# Choosing the strain along [1-100] under uniaxial stress that gives CdS (wurtzite) its target volume per atom

Which strain along [1-100] under uniaxial stress gives CdS (wurtzite) a volume per atom of 24.79 Å³, within 0.01 Å³? Runs with PET-OMAD-S in UPET settle this. The available settings are -0.5, 0, +0.5 and +1 %. Runs cannot be performed anywhere else.

Run 1 at 0 %: 24.75 Å³. The current result is too low. Given that stretching a crystal usually gives it more volume, +0.5 % is the sensible next choice, and it yields 24.79 Å³. The result agrees with the target of 24.79 Å³ within the tolerance, so no further runs are needed.